The question is which of 13 iridium-doped crystals has a change in volume per atom of 0.574 %, within 0.070 %. Candidates were calculated one after another with SevenNet-l3i5 using SevenNet.

For each candidate, the distance to the site's neighbours is known from previous calculations and is shown in the table below.

```
candidate   crystal structure                                                               defect  mean distance to neighbours (Å)
Ru                        fcc                                           Ir-doped, cell of 27 atoms                             2.71
TaNO                     C2/m                                           Ir-doped, cell of 36 atoms                             2.02
Ta2O5                    Cmmm                                           Ir-doped, cell of 28 atoms                             1.97
Cu2ZnSnSe4                I-4                                           Ir-doped, cell of 40 atoms                             2.41
LuScTa2O8                  P2                                           Ir-doped, cell of 24 atoms                             2.00
AlRu                CsCl type                                           Ir-doped, cell of 32 atoms                             2.63
Hf4Co7Ge6               Im-3m                                           Ir-doped, cell of 34 atoms                             2.57
Zr3Ni3Sb4               I-43d                                           Ir-doped, cell of 40 atoms                             2.73
Co3Ru                P6_3/mmc                                           Ir-doped, cell of 24 atoms                             2.55
LiRhF6                    R-3                                           Ir-doped, cell of 32 atoms                             1.90
NiRuSi4                  Cmmm    Ir-doped, +3% biaxial strain in the (110) plane, cell of 24 atoms                             2.50
Al2Ru                  I4/mmm  Ir-doped, −0.5% biaxial strain in the (001) plane, cell of 27 atoms                             2.80
CuInS2                  I-42d                                           Ir-doped, cell of 32 atoms                             2.27
```

In the search, use was made of the tendency, seen in earlier results for iridium-doped crystals, of a larger distance to the site's neighbours to go mostly with a larger change in volume per atom.

The search was begun with Ir-doped Hf4Co7Ge6, for which 1.352 % was obtained.

Too high a result led to the choice of a crystal with a smaller distance to the site's neighbours, namely Ir-doped CuInS2 (2.27 Å), which yielded 0.538 %.

The search was accordingly concluded, this crystal being the one that was looked for.